Searching among crystals that contain sulfur for a target mean nearest-neighbour distance

Among 11 crystals that contain sulfur, we look for a mean nearest-neighbour distance of 2.3090 Å, within 0.0200 Å, by computing one candidate at a time with PET-OMAD-S in UPET.

For every candidate, the mean atomic mass is already known and appears in the table below.

| candidate | mean atomic mass (u) |
|---|---|
| TaCuS3 (Amm2) | 68.14 |
| PtS (P4_2/mmc) | 113.57 |
| SrHg4S5 (R-3m) | 105.03 |
| Pb4TeS3 (Cc) | 131.57 |
| Pb4Te2SeS (Pm) | 149.38 |
| Cd5Se2S3 (I-4m2) | 81.62 |
| LaAgSO (P3m1) | 73.71 |
| Re3Bi2S3 (P-62m) | 134.10 |
| Zn5SeS4 (I-4m2) | 53.41 |
| Cd4Se3S (P-4m2) | 89.83 |
| GaInAg2S4 (I-4) | 66.07 |

We select candidates using earlier results for crystals that contain sulfur, in which a higher mean atomic mass mostly accompanies a larger mean nearest-neighbour distance.

The first candidate is Re3Bi2S3, whose mean nearest-neighbour distance comes out at 2.4719 Å. The value exceeds the target. We therefore choose PtS, whose mean atomic mass is lower at 113.57 u, and obtain 2.3056 Å. This crystal fulfils the criterion, which concludes the search.